Which of 10 point defects in crystals that contain phosphorus has a change in volume per atom of 0.94 %, to within 0.08 %? To answer this, the change in volume per atom is calculated candidate by candidate with PBE, using VASP. Earlier calculations provide the distance to the site's neighbours for every candidate, and these values are collected in the table below.

<table>
<tr><th>candidate</th><th>crystal structure</th><th>defect</th><th>mean distance to neighbours (Å)</th></tr>
<tr><td>GaInAsP</td><td>P3m1</td><td>25% Si</td><td>2.5204</td></tr>
<tr><td>GaAlP2</td><td>Pmc2_1</td><td>In-doped, cell of 32 atoms</td><td>2.5356</td></tr>
<tr><td>NbP</td><td>I4_1md</td><td>As-doped, −2% biaxial strain in the (001) plane, cell of 36 atoms</td><td>2.5677</td></tr>
<tr><td>Al5GaP6</td><td>C222</td><td>S-doped, cell of 24 atoms</td><td>2.4478</td></tr>
<tr><td>GaP</td><td>zinc blende</td><td>6.25% Mg</td><td>2.4880</td></tr>
<tr><td>AlInSbP</td><td>P3m1</td><td>11.1% Si</td><td>2.5504</td></tr>
<tr><td>Al6Sb2As3P</td><td>Cm</td><td>S-doped, cell of 24 atoms</td><td>2.5009</td></tr>
<tr><td>In6SbAsP4</td><td>Cm</td><td>25% Se</td><td>2.7923</td></tr>
<tr><td>CdSnP2</td><td>R3m</td><td>Bi-doped, cell of 28 atoms</td><td>2.7922</td></tr>
<tr><td>TaNbP2</td><td>Cm</td><td>6.25% Si</td><td>2.5774</td></tr>
</table>

For point defects in crystals that contain phosphorus, earlier results indicate that a larger distance to the site's neighbours mostly comes with a larger change in volume per atom, so the next candidate is picked accordingly.

1. The search starts with In6SbAsP4 with 25% Se, whose change in volume per atom is calculated to be 5.23 %.
2. Since the result lies above the target, we turn to a crystal with a smaller distance to the site's neighbours, namely GaP with 6.25% Mg at 2.4880 Å. It gives 0.99 %.

This lies within the tolerance around the target of 0.94 %, so this crystal is the one sought, found after two runs.